We searched for the biaxial strain in the (0001) plane that brings the band gap of Li2TaAsO6 (R3) to 2.535 eV within 0.010 eV, using PBE in CP2K. The calculations are limited to -1.2, 0, +1.2 and +2.4 %.

At 0 %, the starting value is 2.563 eV. The value is too high. With only one point, the direction is unclear, so we try −1.2 %, which gives 2.616 eV. The step went astray. At +1.2 %, on the other side, the result is 2.499 eV. No available setting reaches 2.535 eV within tolerance. It lies between the results for the neighbours 0 % and +1.2 %, of which 0 % is closer, with 2.563 eV. A straight line between them gives about +0.5 %.